# Adjustment of biaxial strain in its plane for a prescribed band gap of GeSnSe2 (single layer)

Calculations with rev-vdW-DF2 in VASP 6.6.1 were used to determine the biaxial strain in its plane at which the band gap of GeSnSe2 (single layer) reaches 1.25 eV, within 0.02 eV. No settings other than 0, +1.5, +3 and +4.5 % were considered in the calculations.

At +1.5 %, the first run yields 1.01 eV. The value is too low. Since one run does not show which way to go, a second run is made at +3 %. It gives 1.14 eV. The target is estimated at about +4.3 % by a straight line through the two latest runs. The nearest setting that can be used is +4.5 %, and it gives 1.26 eV. The target 1.25 eV is thereby reached within the tolerance, and no further runs were made.